## Which strain along [110] under uniaxial stress brings ZnPdW6 (P4/mmm) to the wanted volume per atom

At which strain along [110] under uniaxial stress does ZnPdW6 (P4/mmm) reach a volume per atom of 15.12 Å³, within 0.01 Å³? I worked this out with PET-OMAD-S calculations in UPET. Runs are possible at -2.4, -1.6, -0.8 and 0 % and at no setting in between.

First I tried 0 % and got 15.14 Å³. With the current value too high, and given that stretching a crystal usually gives it more volume, the sensible next step was −1.6 %. It produced 15.08 Å³.

The last two runs, joined by a straight line, point to roughly −0.53 %. I used −0.8 %, the closest available, and it gave 15.11 Å³. That was close enough, so the search ended after three runs.